**W2MoSi6 (Fmmm): work function against thickness of a film with (010) faces**

Runs in the unnamed plane-wave code with r2SCAN are used to find the thickness of a film with (010) faces at which the work function of W2MoSi6 (Fmmm) comes to 4.605 eV, to within 0.001 eV. Before these calculations, each structure was relaxed using PBE. The available settings are 3.9, 7.9, 11.8 and 15.7 Å, and no others.

A first run is made at 11.8 Å. It gives 4.607 eV. Too high. The direction is not yet known, so a second run is made at 7.9 Å. It gives 4.604 eV. That meets the target: at 7.9 Å the value is 4.604 eV, against 4.605 eV, after two runs.